The mean nearest-neighbour distance of CsKMgSe2 (P-4m2) should come to 2.9064 Å, within 0.0060 Å. I searched for the pressure that does this, using r2SCAN in GPAW 26.7.0. We can only run it at 0, 1.5, 3 and 4.5 GPa.

The starting point was 0 GPa, which gave 2.9993 Å. The value so far is too high. We know that pressure usually brings the atoms closer together. So I tried 1.5 GPa next. It gives 2.9480 Å. Drawing a straight line through the last two points gives about 2.7 GPa. The closest I could run was 3 GPa, which gave 2.9065 Å. This lies within the tolerance of the target. The search took three runs.